Calculations with PBEsol in GPAW are used to search 9 crystals of space group Cm that contain germanium for one with a formation energy of -0.4537 eV/atom, within 0.0300 eV/atom. Only one candidate is calculated at a time.

The table below lists the mean nearest-neighbour distance of the candidates, taken from earlier calculations.

```
candidate,mean nearest-neighbour distance (Å)
NbWSi3Ge,2.6376
GaGeSn2,2.7285
Si3Ge3C2,1.9792
Ge5Te4S,2.7226
Si3Ge3PbC,2.1515
Cs2Ge2I3Br3,2.9284
Sr3CdSiGe4,2.7694
Pd6Pt2SiGe7,2.4732
Si6Ge5Sn5,2.4755
```

The selection is guided by earlier results for crystals of space group Cm that contain germanium, in which a larger mean nearest-neighbour distance mostly accompanies a lower formation energy.

The first candidate is Si3Ge3C2, and its formation energy is found to be 0.3519 eV/atom. A value above the target calls for a crystal with a larger mean nearest-neighbour distance. The choice falls on Si6Ge5Sn5 (2.4755 Å), which yields 0.1253 eV/atom. This is too high, so a crystal with a larger mean nearest-neighbour distance is taken next: Sr3CdSiGe4, whose mean nearest-neighbour distance is 2.7694 Å. It gives -0.4447 eV/atom. This crystal meets the target within the tolerance, and no further candidates are examined after three runs.